### Identifying a crystal with a specified volume per atom among crystals that contain gadolinium

The question is which of 10 crystals that contain gadolinium has a volume per atom within 0.4 Å³ of 12.9 Å³. PBE+U calculations in VASP 6.6.1 are done for one candidate at a time. The mean atomic mass of each candidate is already known and is listed below.

| candidate | mean atomic mass (u) |
|---|---|
| Sm2Gd3Si10 (P6/mmm) | 70 |
| Gd3Ga8IrRu2 (Immm) | 102 |
| GdFe6Ge6 (Cmcm) | 71 |
| GdErIr2Ge4 (Immm) | 125 |
| GdIn2Ru4Sn4 (I-42m) | 115 |
| GdRhSb2 (P4/nmm) | 126 |
| Gd3WB7 (Cmcm) | 66 |
| GdPt2P2 (P4/nmm) | 122 |
| Gd2Ni21C6 (Fm-3m) | 56 |
| GdZn2Ni9 (R-3m) | 68 |

For crystals that contain gadolinium, earlier results indicate that the volume per atom is mostly larger when the mean atomic mass is higher. This rule guided the next choice.

The first candidate is GdIn2Ru4Sn4, with a volume per atom of 21.8 Å³. Too high a value calls for a lower mean atomic mass. The next candidate, Gd2Ni21C6 with 56 u, gives 10.2 Å³. A straight line through the last two results puts the target at a mean atomic mass of about 70 u. Of the crystals left, Sm2Gd3Si10 comes nearest, at 70 u, and gives 19.8 Å³. A straight line through the last two results puts the target at a mean atomic mass of about 60 u. Of the candidates left, Gd3WB7 comes nearest, with 66 u, and it gives 12.3 Å³. The value is below the target, and GdZn2Ni9, with a higher mean atomic mass of 68 u, is tried next. It gives 12.9 Å³. The result matches the target of 12.9 Å³, so this is the crystal sought. The search took five runs.